# Tuning the volume per atom of LiAlPI (P6_3mc) by biaxial strain in the (0001) plane

I need the biaxial strain in the (0001) plane at which LiAlPI (P6_3mc) has a volume per atom of 27.388 Å³, with a tolerance of 0.090 Å³. To find it I ran PET-MAD-S 1.6 calculations in UPET at several settings. Only the following settings can be run: -2, -1, 0, +1 and +2 %.

At 0 % the result is 26.407 Å³.

It is known that stretching a crystal usually gives it more volume. The value I have is too low, so I stepped to +2 % on the appropriate side and obtained 27.435 Å³.

That meets the target within tolerance. I ended the search after two runs.

If I interpolate between the runs, 27.388 Å³ itself would fall at about +1.91 %.